The task is to determine the pressure that brings the density of Na2LiSc3S6 (P2/m) to 3.04 g/cm³ within 0.03 g/cm³. All runs use PET-MAD-S 1.6 in UPET. The set of permitted settings is 0, 5, 10 and 20 GPa. Runs outside this set are not possible.

At 10 GPa, the first result is 3.18 g/cm³. Status: too high. Because pressure raises the density, the search moves to 0 GPa, which yields 2.85 g/cm³. The last two runs, joined by a straight line, give an estimate of about 5.8 GPa. The next run is at 5 GPa, the nearest setting available, and gives 3.03 g/cm³. This is within tolerance of the target, and the search ends.